### Search for a specified effective electron mass among crystals that contain selenium

Among 13 crystals that contain selenium, a crystal with an effective electron mass of 0.403 mₑ within 0.060 mₑ is sought. The effective electron mass is obtained for one candidate after another from HSE06+D3 calculations in VASP.

The table below lists the band gap of each candidate, as known from earlier calculations.

\begin{tabular}{lrr}
\hline
candidate & structure & band gap (eV) \\
\hline
SnSe2 & P6\_3mc & 1.26 \\
H2SeC10O2F4 & P-1 & 4.01 \\
SeCO & R3m & 5.30 \\
H4SeCN2 & Pmc2\_1 & 4.03 \\
Sb6Te3Se4S2 & P-1 & 1.17 \\
In4Sb4SeS3 & Cm & 1.49 \\
InBiSe3 & R3m & 1.32 \\
GaSe & R3m & 1.89 \\
SiSe2 & CdI2 type & 1.13 \\
PH2SeC8F3 & P-1 & 2.13 \\
Bi3Sb3Te3Se4S2 & P1 & 1.18 \\
In2Sb2SeS & Pm & 1.49 \\
Bi4Sb2Te3Se4S2 & P-1 & 1.28 \\
\hline
\end{tabular}

Previous results for crystals that contain selenium suggest that a larger band gap is mostly accompanied by a larger effective electron mass. The next candidate is chosen on this basis.

The initial candidate is Bi4Sb2Te3Se4S2, which gives 0.159 mₑ.

With the result too low, a candidate with a larger band gap is selected, namely In4Sb4SeS3 at 1.49 eV. It yields 0.365 mₑ.

This crystal meets the target of 0.403 mₑ within the tolerance and is the one sought.